Selecting from tin-doped crystals by substitution energy

Which of 9 tin-doped crystals has a substitution energy of 1.53 eV? A deviation of up to 0.07 eV is accepted. The substitution energy is computed with PBE+D3 in CP2K 2026.2, for one crystal after another.

The following table lists the distance to the site's neighbours of each candidate. These values come from earlier calculations.

```
candidate,crystal structure,defect,mean distance to neighbours (Å)
AlInSbP,R3m,"Sn-doped, cell of 28 atoms",2.7191
KNa3Al2In2,P-4m2,"Sn-doped, cell of 32 atoms",3.2351
Al2AsP,R3m,"Sn-doped, cell of 28 atoms",2.6521
Li4GaAu2Pb,R3m,"Sn-doped, cell of 32 atoms",2.9621
CaAlSi,P-6m2,"Sn-doped, cell of 24 atoms",2.5697
InBP2,P-4m2,"Sn-doped, cell of 32 atoms",2.5173
Bi4Se3,R-3m,"Sn-doped, cell of 28 atoms",3.0235
GaInS2,R3m,"Sn-doped, cell of 28 atoms",2.7212
Ga3Sb2As,I-4m2,"Sn-doped, cell of 30 atoms",2.6662
```

Among tin-doped crystals, a larger distance to the site's neighbours mostly goes with a lower substitution energy. The search uses this to choose the next candidate. Candidate one is Sn-doped KNa3Al2In2. It yields 0.14 eV. The target is higher than this result. The next choice is Sn-doped GaInS2, whose distance to the site's neighbours is smaller, at 2.7212 Å. It gives 1.50 eV. This is the crystal the search was looking for. It was found after two runs.